The density of PdPt3Si3Ge (Pm) depends on the biaxial strain in the (001) plane, and PBE runs in CP2K are used to find where it reaches 11.093 g/cm³, within 0.010 g/cm³. Only the settings -0.8, 0, +0.8 and +1.6 % are supported for runs.

The initial run is made at -0.8 % and gives 11.276 g/cm³. It is known that stretching a crystal usually lowers its density. As the value so far is too high, 0 % is the appropriate next setting. It yields 11.188 g/cm³. Drawing a straight line through the last two results puts the target near +0.86 %. The next run uses +0.8 % and gives 11.099 g/cm³. That lies within the tolerance, which ends the search.